Problem: which of 11 crystals of space group Imm2 that contain tin has a Debye temperature of 367.91 K within 10.00 K? The Debye temperature is calculated one candidate at a time with PET-MAD-S 1.6 in UPET. Known mean nearest-neighbour distance of the candidates (earlier calculations):

\begin{tabular}{lr}
\hline
candidate & mean nearest-neighbour distance (Å) \\
\hline
Au3Sn & 2.849 \\
Si3Ge2Sn & 2.433 \\
Si4SnC & 2.205 \\
Ge2SnC3 & 2.007 \\
SiGe3Sn2 & 2.488 \\
Si3GeSn2 & 2.501 \\
Si7GeSn2 & 2.428 \\
Ge4Sn & 2.496 \\
Ge9Sn & 2.479 \\
SnPb2C3 & 2.224 \\
GeSn5Pb4 & 2.834 \\
\hline
\end{tabular}

In earlier results for crystals of space group Imm2 that contain tin, the Debye temperature mostly falls as the mean nearest-neighbour distance rises: a larger mean nearest-neighbour distance goes with a lower Debye temperature. The candidates are chosen accordingly. SiGe3Sn2 is calculated first. Its Debye temperature is 280.72 K. The result falls short of the target. The next candidate has a smaller mean nearest-neighbour distance: Si7GeSn2 (2.428 Å), giving 397.11 K. A linear estimate gives about 2.443 Å for the mean nearest-neighbour distance required. Among the candidates not yet calculated, Si3Ge2Sn is closest at 2.433 Å. Its result is 362.91 K. The tolerance is met, and this crystal is the one looked for. The search took three runs.